The question here is which biaxial strain in the (0001) plane brings the mean nearest-neighbour distance of B2PN (R3m) to 1.678 Å, with a tolerance of 0.001 Å. The runs were done with LDA in GPAW. Only the settings -2, -1, 0, +1 and +2 % are available for runs.

We start at -1 % and obtain 1.664 Å. The value so far is too low. Since stretching a crystal usually moves its atoms apart, the next run uses 0 %, which gives 1.671 Å. A straight line through the last two runs reaches the target at about +1.0 %. The nearest available setting is +1 %, which gives 1.678 Å. The result lies within the tolerance, and the search is done after three runs.

The runs described above are listed here in the sequence in which they were done.

| strain (%) | mean nearest-neighbour distance (Å) |
|---|---|
| -1 | 1.664 |
| 0 | 1.671 |
| 1 | 1.678 |